## Finding the share of N replaced by C at which Ca2N (R-3m) reaches a set lattice parameter a

For Ca2N (R-3m), find the share of N replaced by C at which the lattice parameter a comes to 3.666 Å within 0.003 Å. Each run is a calculation with PBE in SIESTA. At settings other than 0, 8.33, 14.29 and 25 %, no runs are possible.

The first run, at 0 %, gives 3.597 Å.

Result of the first run: too low, at an extreme setting. That leaves the settings on one side only. Next: 14.29 %, which gives 3.635 Å.

Next comes 25 %, the available setting nearest to 25.9 %, where a straight line through the last two runs reaches the target. It gives 3.667 Å.

That result is close enough to the target of 3.666 Å, and the search stops after three runs.

All runs described above are listed below in the order in which they were made.

```
share replaced (%)  a (Å)
0                   3.597
14.29               3.635
25                  3.667
```